# Finding a crystal with a given formation energy among crystals that contain tantalum

Aim: among 9 crystals that contain tantalum, find one with a formation energy of −1.583 eV/atom, within 0.080 eV/atom. Candidates are calculated one by one with HSE06 in the unnamed plane-wave code.

Each candidate's mean atomic mass is already available:

| candidate | mean atomic mass (u) |
|---|---|
| ScZrTaO6 (P4_2nm) | 46 |
| ZrTa3Si2 (Fmm2) | 115 |
| TaInO4 (P2/c) | 60 |
| TaPt4 (I4/m) | 192 |
| HfTa3Si2 (Fmm2) | 130 |
| TaNbN (P4/nmm) | 96 |
| Ta3WSi2 (Fmm2) | 130 |
| TaNbGe (I4/mmm) | 115 |
| Ta2Pd5Ir5 (P2/m) | 155 |

The choice of candidate relies on earlier results for crystals that contain tantalum, in which a higher mean atomic mass mostly came with a higher formation energy.

The first candidate, TaNbGe, gives −0.423 eV/atom. The result is too high. The next candidate is ScZrTaO6, with a lower mean atomic mass of 46 u. It gives −3.402 eV/atom. A linear estimate through the last two points gives a mean atomic mass of about 88 u. Candidate TaNbN (96 u) is nearest and gives −0.784 eV/atom. Since the value is above the target, TaInO4 follows, with its lower mean atomic mass of 60 u. It gives −2.448 eV/atom. End of search, four runs in total. By the results and the rule used to choose candidates, the mean atomic mass sought lies between 60 u and 96 u. No untried candidate has a mean atomic mass in this window. Closest: TaNbN, with −0.784 eV/atom.